**Identifying a crystal with the required effective electron mass among crystals of three elements**

From a set of 10 crystals of three elements, a crystal with an effective electron mass of 0.453 mₑ is sought, with a tolerance of 0.020 mₑ. The effective electron mass is computed for one candidate at a time using PBE in VASP. The band gap of each candidate is known from earlier calculations and is listed below.

\begin{tabular}{lr}
\hline
candidate & band gap (eV) \\
\hline
MgSiO3 (R32) & 4.810 \\
Li2AgCl3 (C2/m) & 2.979 \\
Li2AgF3 (P6\_3/mcm) & 1.718 \\
CuBF4 (Cmcm) & 1.868 \\
BaPbO2 (P4/mmm) & 0.760 \\
MgZn4O5 (I-4m2) & 1.024 \\
Al3Ga2N5 (R-3m) & 2.015 \\
In3BrCl2 (P-6m2) & 1.288 \\
Pb4Te3Se (P3m1) & 1.017 \\
Na2CO3 (P6\_3/mmc) & 3.186 \\
\hline
\end{tabular}

The selection of candidates is guided by earlier results for crystals of three elements, in which a larger band gap mostly goes with a larger effective electron mass. Starting with Na2CO3, the result obtained is 0.611 mₑ. Since the result exceeds the target, the next candidate should have a smaller band gap. Al3Ga2N5, at 2.015 eV, is selected and yields 0.351 mₑ. The value lies below the target. The search therefore moves to Li2AgCl3, whose band gap of 2.979 eV is larger, and obtains 0.451 mₑ. This crystal meets the criterion, and no further candidates need to be examined.